## Crystals that contain calcium and their shear moduli: finding the one we needed

Among 13 crystals that contain calcium, we looked for a crystal whose shear modulus came to 59 GPa, to within 2 GPa, running PET-OMAD-S in UPET for one candidate at a time. The table below gave the volume per atom for every candidate, taken from earlier calculations.

| candidate | volume per atom (Å³) |
|---|---|
| SrCaZnWO6 (Pc) | 12.0 |
| Ca2WMoO8 (I-4) | 12.8 |
| CaSc2Si2 (P4mm) | 28.9 |
| BaCaPd4P4 (I4/mmm) | 17.6 |
| CaAl2Se4 (I-4) | 25.3 |
| Ca3MgGe2 (Pn-3m) | 28.2 |
| K5Ca2Bi3 (I4/mmm) | 40.1 |
| CaTl3 (Cu3Au type) | 27.0 |
| CaMg2BiAs (P3m1) | 26.1 |
| Ca2GaSb (Amm2) | 26.9 |
| CaPd5 (P6/mmm) | 17.5 |
| CaWO3 (cubic perovskite) | 12.2 |
| CaZnGaPt (R3m) | 20.2 |

Earlier results for crystals that contain calcium showed that those with a larger volume per atom mostly had a lower shear modulus. We used that to guide the choice. Our first calculation was for CaAl2Se4 and gave a shear modulus of 14 GPa. With the result below the target, we chose SrCaZnWO6, which had a smaller volume per atom at 12.0 Å³, and got 58 GPa. So this crystal was the one, and the search ended.